Runs with PBEsol in GPAW are used to find the strain along [11-20] under uniaxial stress at which BaFe2S4 (P6_322) reaches a uniaxial stress of -0.9 GPa. A deviation of up to 0.1 GPa is accepted. Calculations are available only at -2, -1, +1 and +2 %.

Run 1 is at +2 % and gives 0.8 GPa. A result that is too high calls for a change of setting. The change is chosen because more stretching needs more tensile stress. +1 % is taken next. It yields 0.4 GPa.

A linear estimate from the last two runs puts the target near -2.2 %. The closest setting that can be used is -2 %. The run there gives -0.9 GPa. This is within the tolerance. The search ends here.